**Finding the biaxial strain in the (110) plane that gives Ga2InP3 (I-4m2) a chosen minimum direct gap**

The task is to find the biaxial strain in the (110) plane at which Ga2InP3 (I-4m2) has a minimum direct gap of 2.055 eV, within 0.020 eV, using HSE06@PBE in GPAW 26.7.0. Before these calculations, all structures had been relaxed with PBEsol. The choice is limited to 0, +0.75, +1.5 and +2.25 %, since runs are possible only there.

The search starts at +1.5 %, which gives 1.861 eV. This is too low, and one run does not show which way to go, so a second run follows at +2.25 %. It gives 1.759 eV. Through the last two results, a straight line meets the target at about +0.07 %, so the next run is at 0 %. It gives 2.059 eV. This meets the target of 2.055 eV within the tolerance after three runs.